# Adjusting the biaxial strain in the (010) plane to set the in-plane stress of LaBi2 (Cmce)

For LaBi2 (Cmce), we searched for the biaxial strain in the (010) plane yielding an in-plane stress of -1.0 GPa within 0.2 GPa, with each run calculated at the PET-OMat-S level in UPET 0.3.1. Runs can be carried out only at -2, -1, +1 and +2 %, with no intermediate settings.

A first calculation at +1 % gives a value of 1.0 GPa. It is known that more stretching needs more tensile stress. As the value reached so far is too high, the search moves to the side this points to, where -2 % gives -2.2 GPa. From a straight line through the last two points, the target should lie at roughly -0.9 %. The run at -1 %, the nearest setting available, yields -1.1 GPa. The value is within the tolerance, which ends the search.

The following table gathers the complete set of runs from the preceding discussion, ordered as they were made.

```
strain (%)  in-plane stress (GPa)
1                             1.0
-2                           -2.2
-1                           -1.1
```